Finding the biaxial strain in the (0001) plane at which MoTeSe (R3m) has a given density

The task is to find the biaxial strain in the (0001) plane at which MoTeSe (R3m) has a density of 7.494 g/cm³. A deviation of 0.020 g/cm³ is allowed. Each run is a calculation with LDA, done in CP2K. The runs can be done at -2.4, -1.2, 0, +1.2 and +2.4 %. No other settings are possible.

The first run is at 0 %. It gives 7.609 g/cm³.

The value so far is too high. We know that stretching a crystal usually lowers its density. So the next setting is +1.2 %, on the side this points to. It gives 7.502 g/cm³. This is within the tolerance, so the search ends.